### Screening crystals that contain ruthenium by density

I searched 11 crystals that contain ruthenium for a density of 7.45 g/cm³, allowing 0.30 g/cm³. The calculations were made with PET-MAD-S 1.6 in UPET, one candidate after another. The table below lists the mean atomic mass of each candidate, which was known beforehand:

```
candidate           mean atomic mass (u)
Al4CoRu3 (Im-3m)                   58.76
Al6Cu3IrRu4 (Amm2)                 67.79
TiGaNiRu (P4mm)                    69.34
AlRu3 (Immm)                       82.55
Al6CuRu2 (C2/m)                    47.51
Ru2Si3 (P-4c2)                     57.28
YHfRu2 (P4/mmm)                   117.38
Cu2RuMo (P4/mmm)                   81.03
HfRuWC (P-6m2)                    118.85
PtRu7 (Fmm2)                      112.82
RuBi2 (Pnnm)                      173.01
```

To choose the next candidate, I relied on earlier results for crystals that contain ruthenium: those with a higher mean atomic mass mostly show a higher density. I began with Al6CuRu2, whose density came out as 5.73 g/cm³. This value is too low. A higher mean atomic mass was called for, so I chose TiGaNiRu, at 69.34 u, which gave 8.60 g/cm³. The last two results, taken on a straight line, point to a mean atomic mass of about 60.59 u. With 58.76 u, Al4CoRu3 comes nearest of the remaining candidates, and its result was 7.59 g/cm³. This is the crystal I was looking for, so the search ends here.